# Screening crystals that contain nitrogen by minimum direct gap

We look for a crystal among 8 crystals that contain nitrogen whose minimum direct gap is 3.87 eV, within 0.08 eV. The minimum direct gap is calculated with PBE, using Quantum ESPRESSO, for one candidate after the other. Note the two steps: the structures were relaxed with PBEsol, and the properties were calculated afterwards with a different method.

Before the search begins, the mean atomic mass is known for every candidate. The table lists these values.

```
candidate,structure,mean atomic mass (u)
La3Al3N2O6,Cm,44.41
HfGe5N8,I-4,46.69
La8Se3S3N4,Pm,83.36
Sc2InN3,I4/mmm,41.13
Ge3Sn3N8,Imm2,49.01
Sc3InN4,R-3m,38.21
Al4GaBN6,Cm,22.71
ScGa2N3,Cm,37.74
```

We can narrow the search with a trend seen in earlier results for crystals that contain nitrogen: those with a higher mean atomic mass mostly have a smaller minimum direct gap.

We begin with La8Se3S3N4. Its minimum direct gap comes out as 1.55 eV. The value falls short of the target, so we go to a lower mean atomic mass. For HfGe5N8 (mean atomic mass 46.69 u), the result is 1.53 eV. Here the rule of thumb fails: the result for HfGe5N8 lies further from the target. Other things besides the mean atomic mass matter, and we go on. Since the result is below the target, we look for a lower mean atomic mass. ScGa2N3, at 37.74 u, gives 2.24 eV. The value lies below the target. We therefore choose a crystal with a lower mean atomic mass, namely Al4GaBN6 (22.71 u), which gives 3.89 eV. This crystal is the one we were looking for, so the search ends after four runs.